At which share of Zn replaced by Mg does the lattice parameter b of Zn3Be2O5 (Imm2) reach 15.977 Å, within 0.020 Å? We answer this with calculations using PBEsol in VASP. The available settings are 0, 33.3, 66.7 and 100 %, and runs can only be done at these values.

The calculation at 0 % comes first and gives 15.483 Å. Here is what we know so far: the first run used the end of the range, and its value is too low. The remaining settings all lie on one side of it. Trying 66.7 % next, we get 15.576 Å. The last step went the right way but not far enough, so we go further, to 100 %. This gives 15.977 Å. We have hit the target of 15.977 Å closely enough, so no more runs are needed. In total the search took three runs.